### Search over biaxial strain in the (010) plane for a target volume per atom of Ir3Te5Se (Cm)

The aim was to find the biaxial strain in the (010) plane at which the volume per atom of Ir3Te5Se (Cm) reached 24.655 Å³, within 0.060 Å³. Each run was an LAK calculation in VASP. Only -1.6, -0.8, 0, +0.8 and +1.6 % were available as settings for the runs.

A first run was made at 0 %, giving 24.541 Å³. The last value was too low. The next setting, +0.8 %, was taken from the side indicated by the fact that stretching a crystal usually gives it more volume, and the run gave 24.826 Å³. No setting met the target. The target of 24.655 Å³ lay between the results for the neighbouring settings 0 % and +0.8 %, but neither result was within the tolerance. The closest was 0 %, with 24.541 Å³. A straight line between the two results reaches the target at about +0.32 %.